## A search over crystals that contain molybdenum for a chosen mean nearest-neighbour distance

Our goal is a crystal with a mean nearest-neighbour distance of 2.743 Å, within 0.030 Å, among 14 crystals that contain molybdenum. With MACE-MPA-0 in MACE 0.3.16, we calculate one candidate at a time until we find one.

For each candidate we already know the mean atomic mass, as listed below.

| candidate | structure | mean atomic mass (u) |
|---|---|---|
| Hf3MoC2N2 | P4mm | 85 |
| VMoN2 | P6_3/mmc | 44 |
| NbV2MoO8 | Pmmm | 35 |
| HfMoGe | I4mm | 116 |
| WMoO6 | P4/nmm | 47 |
| AlNi2Mo | Heusler | 60 |
| Nb2Mo2CN3 | P3m1 | 54 |
| NbMo | P2/m | 94 |
| Fe3Mo3Sn2 | Amm2 | 87 |
| Hf2NbCr2MoN6 | Amm2 | 61 |
| VAlMoGe3 | Cm | 65 |
| WMoSiC | P3m1 | 80 |
| NbMoN2 | I4_1/amd | 54 |
| TaMo | R-3m | 138 |

We can guide the search with a trend seen in earlier results for crystals that contain molybdenum: where the mean atomic mass is higher, the mean nearest-neighbour distance is mostly larger as well. Our first choice is VAlMoGe3. Its mean nearest-neighbour distance is 2.665 Å. The result lies below the target. Following the rule of thumb, we pick a crystal whose mean atomic mass is higher, namely Hf3MoC2N2 (85 u), and obtain 2.186 Å. The result for Hf3MoC2N2 moved away from the target, against the rule of thumb, so the mean atomic mass is not all that counts. We continue the search. Because the value is below the target, we look for a higher mean atomic mass and take TaMo (138 u). Its result is 2.740 Å. With this result the search is over, because this crystal is the one being sought.